We seek, among 10 crystals that contain silicon, a crystal with a minimum direct gap of 3.652 eV to within 0.200 eV. Each candidate is calculated in turn with PBE, using GPAW. Before these calculations were made, the structures had been relaxed with a different method, r2SCAN.

The mean atomic mass is already known for every candidate and is listed in the table below.

| candidate | structure | mean atomic mass (u) |
|---|---|---|
| SiGe5 | I-4m2 | 65.2 |
| Si3SnO8 | P3 | 27.6 |
| SiGeO4 | I-4 | 27.5 |
| SiGe | wurtzite | 50.4 |
| Si3Ge | P-4m2 | 39.2 |
| Si14GeSn | P-42m | 36.5 |
| ZrSiO4 | P4/nbm | 30.6 |
| MgZnSi2O6 | C2/c | 24.2 |
| Ti3SiC4 | P-43m | 27.5 |
| K2SiF6 | Fm-3m | 24.5 |

Earlier results for crystals that contain silicon show that those with a higher mean atomic mass mostly have a smaller minimum direct gap. This guides the choice among the candidates. We begin with SiGe, for which the calculation gives 0.546 eV. Since the result falls short of the target, we turn to a lower mean atomic mass and take Si14GeSn, with 36.5 u, which gives 0.320 eV. With Si14GeSn the result moves away from the target rather than towards it. The mean atomic mass is thus not all that matters, though it still guides the further search. Being too low, this points towards a lower mean atomic mass. The candidate MgZnSi2O6, with a mean atomic mass of 24.2 u, gives 4.327 eV. To bring the result down, a crystal with a higher mean atomic mass is chosen, namely Si3SnO8 at 27.6 u, and it yields 3.638 eV. This is the crystal that was sought, and the search ends here.